**Which of the crystals that contain nitrogen has the wanted density?**

The goal is a density of 3.8 g/cm³, within 0.2 g/cm³. The candidates are 13 crystals that contain nitrogen. We calculate them one after the other with PET-MAD-S 1.6, using UPET 0.3.1.

Below is the mean atomic mass of each candidate. These values are already known.

| candidate | structure | mean atomic mass (u) |
|---|---|---|
| Al2AsN | P3m1 | 35.7 |
| GaBiN2 | P3m1 | 76.7 |
| Ca2N | R-3m | 31.4 |
| GaB3P2N2 | Amm2 | 24.0 |
| Y2Al3N5 | Immm | 32.9 |
| TiVCN | R3m | 31.2 |
| In4P3N | P-43m | 70.8 |
| In4SbP2N | Cm | 82.1 |
| KSrN | P4_2/mmc | 46.9 |
| Mg2SbN3 | Cmc2_1 | 35.4 |
| Ga2SbN | R3m | 68.8 |
| HfRu2N3 | P-3m1 | 70.4 |
| Al2PN | Cm | 24.7 |

For crystals that contain nitrogen, earlier results show that a higher mean atomic mass mostly goes with a higher density. We use this to pick the next candidate. First we calculate In4SbP2N. Its density is 5.6 g/cm³. This is too high. So we pick a crystal with a lower mean atomic mass: Ga2SbN, with 68.8 u. It gives 6.0 g/cm³. With Ga2SbN, we are further from the target than before. The rule of thumb is not exact, and the mean atomic mass is not the whole story. We continue. With the result too high, Al2AsN is calculated next, as its mean atomic mass of 35.7 u is lower. The value obtained is 3.7 g/cm³. This value is close enough to 3.8 g/cm³. We have found our crystal.